# Screening of films with (11-20) faces for a target value of surface energy

Among 12 films with (11-20) faces, a crystal with a surface energy of 2.7 J/m² ± 0.1 J/m² is sought. Candidates are calculated one after another using MACE at the MACE-MPA-0 level.

The following values of mean nearest-neighbour distance were taken from earlier calculations on the candidates.

```
candidate       crystal structure   film  mean nearest-neighbour distance (Å)
LiBC(11-20)              P6_3/mmc  5.5 Å                               1.7187
AlCu(11-20)                  R-3m  8.2 Å                               2.5568
AlBSbAs(11-20)                R3m  7.7 Å                               2.1935
NaBiS2(11-20)                R-3m  4.0 Å                               2.5919
CdSnSb2(11-20)                R3m  9.4 Å                               2.8284
Ga2AsP(11-20)                 R3m  9.8 Å                               2.3826
ZrHfCO(11-20)                 R3m  8.1 Å                               2.1907
ZrRuN2(11-20)                R-3m  4.9 Å                               2.1135
In2SbP(11-20)                R-3m  7.9 Å                               2.7585
Al2PN(11-20)                  R3m  7.0 Å                               1.9765
Zn2TeS(11-20)                 R3m  4.0 Å                               2.3683
CdSnO3(11-20)                 R3c  5.5 Å                               2.0787
```

Among films with (11-20) faces, a larger mean nearest-neighbour distance has mostly been found together with a lower surface energy in earlier results, and the search is guided accordingly.

A first calculation for Zn2TeS(11-20) gave a surface energy of 0.2 J/m².

Being below the target, the result points to a smaller mean nearest-neighbour distance. For LiBC(11-20) (mean nearest-neighbour distance 1.7187 Å), the calculation gave 2.7 J/m².

The result lies within the tolerance, and the crystal is taken as the one that was looked for.